This search goes through 8 crystals with the spinel structure that contain selenium one at a time, calculating the band gap with r2SCAN in GPAW 26.7.0, until one reaches 0.974 eV within 0.060 eV. The mean atomic mass of every candidate is already known and is listed below.

```
candidate,mean atomic mass (u)
CaY2Se4,76
CaCo2Se4,68
MgAl2Se4,56
CuRh2Se4,84
ZnIn2Se4,87
MgSc2Se4,61
Y2CdSe4,87
Y2ZnSe4,80
```

As a guide: in earlier results for crystals with the spinel structure that contain selenium, a higher mean atomic mass usually came with a smaller band gap.

Starting with MgSc2Se4: 1.540 eV.

Too high. Moving to a higher mean atomic mass, we try CaCo2Se4 (68 u), which gives 0.975 eV.

This is the crystal we were looking for, so the search stops here.